Exercise: matching a density of states near the Fermi level within a set of crystals with the cubic Laves structure

Suppose a density of states near the Fermi level of 0.73 states/eV per atom is required, within 0.04 states/eV per atom. Which of 10 crystals with the cubic Laves structure provides it? We calculate candidates one at a time, using GPAW with PBEsol. Here are the candidates together with their volume per atom, taken from earlier calculations.

```
candidate,volume per atom (Å³)
YCo2,14.7
YAl2,19.8
MgAl2,18.5
LuFe2,14.5
ZrMo2,17.8
TaCr2,13.5
ZrW2,18.1
CaAl2,20.9
MgCu2,14.0
Co2Mo,11.7
```

Earlier results for crystals with the cubic Laves structure show that those with a larger volume per atom mostly have a lower density of states near the Fermi level. This guides the choice of the next candidate.

For YCo2, the first candidate, the result is 1.32 states/eV per atom. Too high, then. Next is MgAl2, whose volume per atom of 18.5 Å³ is larger, and it yields 0.36 states/eV per atom. A straight line through the last two results puts the target at a volume per atom of about 17.0 Å³. Of the remaining candidates, ZrMo2 (17.8 Å³) comes nearest and gives 0.56 states/eV per atom. In this exercise the search finds no crystal. The results so far, read with the guiding rule, narrow the volume per atom of the wanted crystal to the range from 14.7 Å³ to 17.8 Å³. No untried candidate has a value in that range. The best result, 0.56 states/eV per atom, belongs to ZrMo2.